# Searching crystals of three elements for a given Debye temperature

Target: a Debye temperature of 324.24 K, give or take 10.00 K. Candidates: 8 crystals of three elements. Method: PET-OMat-S in UPET 0.3.1, one crystal per run. Here is the volume per atom of each candidate, known from earlier calculations:

```json
[
  {"candidate": "Si5PbN8 (Pm)", "volume per atom (Å³)": 11.61},
  {"candidate": "CoNiPt2 (Cm)", "volume per atom (Å³)": 13.39},
  {"candidate": "BeCd2Te3 (P3m1)", "volume per atom (Å³)": 31.61},
  {"candidate": "AgPtW2 (Pmm2)", "volume per atom (Å³)": 15.99},
  {"candidate": "Al3Co8Si5 (P1)", "volume per atom (Å³)": 11.25},
  {"candidate": "CoPdSi2 (P2_1)", "volume per atom (Å³)": 12.58},
  {"candidate": "TiNbCo4 (P4_122)", "volume per atom (Å³)": 12.44},
  {"candidate": "Al3Ga2As5 (R3m)", "volume per atom (Å³)": 23.65}
]
```

In earlier results for crystals of three elements, volume per atom and Debye temperature mostly move in opposite directions: a larger volume per atom, a lower Debye temperature. That tells us where to look.

We start with CoPdSi2, which gives 387.63 K. Too high. So next a crystal with a larger volume per atom: AgPtW2, whose volume per atom is 15.99 Å³. It gives 240.83 K. The last two results, on a straight line, point to a volume per atom of about 14.05 Å³. CoNiPt2 is closest with 13.39 Å³ and gives 317.43 K. CoNiPt2 gives 317.43 K, which meets the target of 324.24 K. That took three runs.